A target shear modulus among crystals of space group Imm2

Target: a shear modulus of 32.10 GPa, within 0.40 GPa, among 11 crystals of space group Imm2. Candidates were calculated one by one with GFN1-xTB in tblite.

The volume per atom of each candidate is already known from earlier calculations:

```
candidate   volume per atom (Å³)
Al3AsP2                     21.4
In7P6N                      25.2
Al2In3P5                    24.2
Al2GaP3                     21.7
B3AsP2                      12.3
Al7As2P3N2                  18.5
Si2Ge7Sn                    24.5
AlGa2P3                     22.1
Si3Ge5Sn2                   24.8
Ga3AsP2                     22.9
Ga5SbAs4                    25.0
```

The choice is guided by earlier results for crystals of space group Imm2: in these, a larger volume per atom usually comes with a lower shear modulus. The search starts with In7P6N, giving 25.60 GPa. Below the target, hence a smaller volume per atom: Si2Ge7Sn, with 24.5 Å³, gives 34.23 GPa. That is too high, so next is a crystal with a larger volume per atom: Si3Ge5Sn2, at 24.8 Å³. It gives 32.20 GPa. That identifies the crystal sought, and no further candidates are needed.